We look for a crystal among 9 crystals that contain arsenic whose effective hole mass is 0.140 mₑ, within 0.006 mₑ. The effective hole mass is calculated with WC, using Quantum ESPRESSO, for one candidate after the other. For the structure relaxation, PBEsol was used, which is not the method behind the values shown here.

The band gap of each candidate is known from earlier calculations and is listed below.

| candidate | band gap (eV) |
|---|---|
| Al5Sb3As2 (I-4m2) | 0.697 |
| AlGa2As2P (I-4m2) | 1.214 |
| AlInAs2 (R3m) | 0.437 |
| Al3As2P (Cc) | 1.330 |
| Ga2AsP (P-4m2) | 0.987 |
| Al3Ga2InAs3P3 (P1) | 0.995 |
| Al2AsP (P-4m2) | 1.313 |
| CaZn2As2 (P-3m1) | 0.398 |
| K4HgAsP (R3m) | 0.863 |

We can narrow the search with a trend seen in earlier results for crystals that contain arsenic: those with a larger band gap mostly also have a larger effective hole mass. A first calculation for K4HgAsP gives 2.038 mₑ. The value lies above the target. We therefore choose a crystal with a smaller band gap, namely CaZn2As2 (0.398 eV), which gives 0.139 mₑ. This result meets the tolerance, so this crystal is the one we wanted.